Our target is a band gap of 2.563 eV for Rb2Se (antifluorite), within 0.005 eV, and the setting to vary is the biaxial strain in the (001) plane. Each run is an HSE06@PBE calculation in GPAW. The crystal structures had already been relaxed with r2SCAN before these calculations were made. The choice is limited, as the calculations can be carried out only at -1.2, 0, +1.2 and +2.4 %.

The opening run is made at -1.2 % and returns 2.662 eV. The search began at an extreme setting, and the result came out too high. That leaves settings on one side only. Trying 0 % next gives 2.647 eV. We are heading the right way but have not gone far enough, so +2.4 % comes next. It gives 2.561 eV. That is within the tolerance, so the search stops here.